Here we search among 11 crystals of space group Fddd for one with a mean nearest-neighbour distance of 1.6557 Å, within 0.0500 Å. Each candidate is calculated in turn with PET-OMAD-S in UPET.

The mean atomic mass needs no new calculation. The values for all candidates are these:

| candidate | mean atomic mass (u) |
|---|---|
| KC8 | 15 |
| RbC8 | 20 |
| In2Ru | 110 |
| ZrSi2 | 49 |
| CsC8 | 25 |
| VSn2 | 96 |
| RuB2 | 41 |
| ZrGe2 | 79 |
| HfGe2 | 108 |
| TiAl2 | 34 |
| TiGe2 | 64 |

Among crystals of space group Fddd, a higher mean atomic mass has mostly gone together with a larger mean nearest-neighbour distance in earlier results. This helps us decide which candidate to try. Starting with TiGe2, we get 2.6069 Å. To bring the result down, we choose KC8, whose mean atomic mass is lower at 15 u. The calculation gives 1.6051 Å. Going by a linear estimate through the last two results, the target lies at a mean atomic mass near 17 u. Among the remaining crystals, RbC8 is closest with 20 u, and it gives 1.6210 Å. This is the crystal we were looking for, and the search ends here.